### Control of the density of FeAs2 (Pnnm) by the pressure

To find where the density of FeAs2 (Pnnm) equals 8.6 g/cm³ within 0.1 g/cm³, we vary the pressure and calculate each setting with PET-OMAD-S in UPET. We compute this quantity only at 0, 5, 10 and 20 GPa.

The search begins at 0 GPa, which yields 7.7 g/cm³. So far the value is too low. The known trend that pressure raises the density points toward 10 GPa, and the run there produces 8.2 g/cm³. A straight line through the last two runs reaches the target at about 18.0 GPa. The nearest available setting, 20 GPa, gives 8.6 g/cm³. This run satisfies the tolerance and completes the search.